## Setting the share of Cl replaced by I to reach a chosen density in CsPbCl3 (cubic perovskite)

The task is to set the share of Cl replaced by I so that the density of CsPbCl3 (cubic perovskite) is 4.624 g/cm³, give or take 0.030 g/cm³. We use PBE+D3(BJ) calculations in VASP. Only the following settings are possible for the runs: 0, 33.3, 66.7 and 100 %.

We start at 0 %. The result is 4.093 g/cm³. The search started at one end of the range, and the result was too low. That leaves only the settings on one side. I chose 33.3 % for the next run. The result was 4.389 g/cm³. A linear estimate from the last two runs gives about 60 %. The closest setting we have is 66.7 %. The run there gives 4.633 g/cm³. This is within the tolerance of the target, so the search ends.